Calculations with r2SCAN in the unnamed code are used to establish the biaxial strain in the (001) plane that gives Nb8As3P5 (Cm) a volume per atom of 17.18 Å³, to within 0.03 Å³. Runs are limited to the following settings: 0, +1, +2 and +3 %.

The search is begun at 0 %, where 16.57 Å³ is found. A value that is too low has been obtained up to this point. Given that stretching a crystal usually gives it more volume, the next run is made at +1 %. The result is 16.76 Å³.

The last two runs, joined by a straight line, put the target at roughly +3.2 %. The run is made at +3 %, the nearest available setting, and gives 17.17 Å³. With this result inside the tolerance, the search is complete after three runs.